Which of 10 crystals that contain nitrogen has a band gap of 2.273 eV, within 0.100 eV? To find out, we calculate the band gap with PBE in Quantum ESPRESSO 7.5 for one candidate after another. The crystal structures were relaxed beforehand with a different method, PBEsol.

Before the search, we already know the mean atomic mass of each candidate, as listed below.

| candidate | structure | mean atomic mass (u) |
|---|---|---|
| Nb3VN4 | R-3m | 48 |
| Y2Sc2InN5 | Cm | 45 |
| Ta2Nb2CN2 | I-4m2 | 84 |
| Al2GaN3 | P3m1 | 28 |
| NaLiAsPN4 | I-4 | 24 |
| V3Ga3N8 | Pm | 34 |
| Sc3Al2N5 | R-3m | 26 |
| SiGe5N8 | I-4 | 36 |
| Ni2NF | P-4m2 | 38 |
| VSnN2 | R-3m | 49 |

We rely on a trend seen in earlier results for crystals that contain nitrogen. Those with a higher mean atomic mass mostly have a smaller band gap.

First we calculate VSnN2, which gives 0.000 eV. The value lies below the target. The next candidate, NaLiAsPN4, has a lower mean atomic mass of 24 u and yields 4.027 eV. The value is too high, which points to a higher mean atomic mass. The next choice, Y2Sc2InN5 at 45 u, yields 1.051 eV. The last two results, joined by a straight line, suggest a mean atomic mass of about 36 u. Among those left, SiGe5N8 (36 u) is closest. The result is 2.308 eV. The result for SiGe5N8 is 2.308 eV, which meets the target of 2.273 eV after four runs.